At which biaxial strain in the (10-10) plane does the volume per atom of BaPb2C2O6F2 (R-3m) reach 13.83 Å³, within 0.02 Å³? This section answers the question with rev-vdW-DF2 calculations in VASP. Calculations are available only at -2.25, -1.5, -0.75 and 0 %.

A first calculation at 0 % yields 13.94 Å³. So far the value is too high. It is known that stretching a crystal usually gives it more volume. The next run accordingly used -0.75 % and obtained 13.82 Å³. The result is close enough to 13.83 Å³ to lie within the tolerance, so the search stops here. By interpolation between the runs, the setting for exactly 13.83 Å³ is about -0.688 %.